At what pressure does B2PN (Amm2) have a minimum direct gap of 1.083 eV, within 0.008 eV? PBEsol+D3(BJ) runs in GPAW are used to find out. Structures come from an earlier relaxation with r2SCAN+D3(BJ). The available settings are 0, 1, 2 and 3 GPa, and nothing in between can be run.

The first run, at 0 GPa, gives 1.137 eV. Already at an end of the range, the first run gave a value that is too high. That leaves settings on one side only. Next is 1 GPa, which gives 1.081 eV.

Close enough to 1.083 eV. The search stops after two runs. Between the runs, exactly 1.083 eV would fall near 0.96 GPa.